Ni2PdPtGe4 (Pm): setting the density by biaxial strain in the (001) plane

The question is which biaxial strain in the (001) plane brings the density of Ni2PdPtGe4 (Pm) to 9.88 g/cm³, within 0.02 g/cm³. Calculations with PBEsol in CP2K answer it. The available settings are -2, -1, 0, +1 and +2 %. No others can be run.

The first run, at -2 %, gives 9.95 g/cm³. So far the result is too high. Since stretching a crystal usually lowers its density, the next setting is 0 %. It gave 9.78 g/cm³. A straight line through the last two results points to roughly -1.2 %. The next run uses -1 %, the nearest setting. It yields 9.87 g/cm³. This meets the target of 9.88 g/cm³ within the tolerance. The search stops after three runs.